**The ionisation energy of films with (010) faces and the search for a target value**

Search over 10 films with (010) faces for an ionisation energy of 5.863 eV within 0.090 eV. Method: PBE in Quantum ESPRESSO, one candidate per run.

Known mean nearest-neighbour distances of the candidates, from earlier calculations:

| candidate | crystal structure | film | mean nearest-neighbour distance (Å) |
|---|---|---|---|
| TeO2(010) | P2_12_12_1 | 10.2 Å | 1.8924 |
| CuTe2Br(010) | P2_1/c | 9.6 Å | 2.5060 |
| Y2Cl3(010) | C2/m | 3.8 Å | 2.6221 |
| ZnWO4(010) | P2/c | 17.5 Å | 1.8822 |
| Cs4RbF5(010) | C2/m | 8.5 Å | 2.8010 |
| Ga3AlN4(010) | Cm | 6.4 Å | 1.8722 |
| AlGaInP3(010) | Cm | 6.0 Å | 2.3904 |
| LaYO3(010) | P2_1/m | 7.6 Å | 2.2239 |
| LaBO3(010) | P2_1/m | 5.1 Å | 1.5638 |
| Sn2Pb3S5(010) | C2/m | 8.4 Å | 2.6937 |

In earlier results for films with (010) faces, mean nearest-neighbour distances and ionisation energies mostly move in opposite directions, a larger mean nearest-neighbour distance going with a lower ionisation energy. This guides the choice.

The first run, for Y2Cl3(010), gives 3.011 eV. Too low. Next is LaBO3(010), whose mean nearest-neighbour distance is smaller (1.5638 Å). Result: 6.514 eV. The last two results, joined by a straight line, point to a mean nearest-neighbour distance near 1.7605 Å. Ga3AlN4(010), at 1.8722 Å, comes nearest and gives 5.881 eV. This crystal is therefore the answer, found after three runs.